Which of 12 crystals that contain tin has a band gap of 4.631 eV, to within 0.100 eV? We calculate the band gap for one candidate at a time, using mBJ in VASP. Note for beginners: the structures were not relaxed with the same method. That step was done beforehand with r2SCAN.

The mean atomic mass is already known for all the candidates. It is listed below.

<table>
<tr><th>candidate</th><th>structure</th><th>mean atomic mass (u)</th></tr>
<tr><td>Ba3TiSn2O9</td><td>P4/mmm</td><td>56.1</td></tr>
<tr><td>Sn4TeSe3</td><td>Cmmm</td><td>104.9</td></tr>
<tr><td>WSnO5</td><td>Cm</td><td>54.6</td></tr>
<tr><td>Ba3Ti2SnO9</td><td>Cmmm</td><td>51.4</td></tr>
<tr><td>SnSiO4</td><td>P312</td><td>35.1</td></tr>
<tr><td>BaHf2SnO6</td><td>Pmm2</td><td>70.9</td></tr>
<tr><td>ScAlSnPbO6</td><td>R3</td><td>49.4</td></tr>
<tr><td>Zn2GeSn2O8</td><td>C2/m</td><td>43.8</td></tr>
<tr><td>ZrSnPb2O6</td><td>I4/m</td><td>72.0</td></tr>
<tr><td>Sr2TiSnO6</td><td>Pmm2</td><td>43.8</td></tr>
<tr><td>Ga2Cd3SnO8</td><td>Cm</td><td>51.7</td></tr>
<tr><td>ZnCdSn2As4</td><td>I-4</td><td>89.4</td></tr>
</table>

We can use earlier results for crystals that contain tin here: those with a higher mean atomic mass mostly have a smaller band gap, so this guides the choice. We start with Sn4TeSe3, whose band gap comes out as 0.000 eV. Too low. Following the rule of thumb, we move to a lower mean atomic mass and try SnSiO4 (35.1 u), which gives 4.570 eV. That is close enough to the target of 4.631 eV, so the search ends with this crystal.